For ZrHfSnSe6 (single layer), we seek the biaxial strain in its plane giving a mean nearest-neighbour distance of 2.6526 Å, with a tolerance of 0.0020 Å, from PBEsol calculations carried out in VASP 6.6.1. Calculations are available only at 0, +1.5, +3 and +4.5 %.

The calculation at +4.5 %, the starting point, gives 2.6720 Å. The value so far is too high. Since stretching a crystal usually moves its atoms apart, the next run used +3 %, which gave 2.6618 Å. Drawing a straight line through the last two results gives about +1.6 % for the target. At +1.5 %, the nearest setting available, the result is 2.6515 Å. The result meets the target of 2.6526 Å within the tolerance, ending the search after three runs.